This search goes through 9 crystals with the half-Heusler structure that contain germanium to find one with a shear modulus of 77 GPa within 3 GPa. The calculations use PBEsol in VASP, one crystal at a time. For each candidate, the formation energy is already known from previous calculations. The values are:

| candidate | formation energy (eV/atom) |
|---|---|
| HfPdGe | −0.7704 |
| TiPtGe | −0.8967 |
| CoSiGe | −0.3525 |
| TiNiGe | −0.7433 |
| ZrNiGe | −0.8448 |
| InCuGe | 0.2276 |
| TiPdGe | −0.6617 |
| BaMgGe | −0.3556 |
| ScAuGe | −0.7495 |

The choice of candidates is guided by earlier results for crystals with the half-Heusler structure that contain germanium, in which a higher formation energy mostly came with a lower shear modulus.

For TiNiGe, the first crystal calculated, the result is 90 GPa.

That is above the target, so we choose BaMgGe, whose formation energy of −0.3556 eV/atom is higher. It gives 9 GPa.

A straight line through the last two results places the target at a formation energy of about −0.6811 eV/atom. The closest remaining candidate is TiPdGe (−0.6617 eV/atom), which gives 55 GPa.

Taken together, the results and the search rule indicate that the wanted crystal should have a formation energy in the range from −0.7433 eV/atom to −0.6617 eV/atom. None of the untried candidates has a formation energy in this range, so the search stops here. Of all crystals computed, TiNiGe came closest, with 90 GPa.